# Searching over strain along [100] under uniaxial stress for a target maximum zone-centre phonon frequency without LO shift in ScAl2GaN4 (P4mm)

I looked for the strain along [100] under uniaxial stress at which ScAl2GaN4 (P4mm) has a maximum zone-centre phonon frequency without LO shift of 727.0 cm⁻¹, allowing 0.6 cm⁻¹ either way, and used PBE in VASP 6.6.1 for every run. Runs can be done at -3, -2, -1 and 0 % and at no other setting.

The search began at −2 %, with a result of 722.9 cm⁻¹. The value is too low, and one run alone does not show the direction. A second run at −1 % gave 726.9 cm⁻¹. Since this lies within the tolerance, no further runs were needed. The search took two runs in total.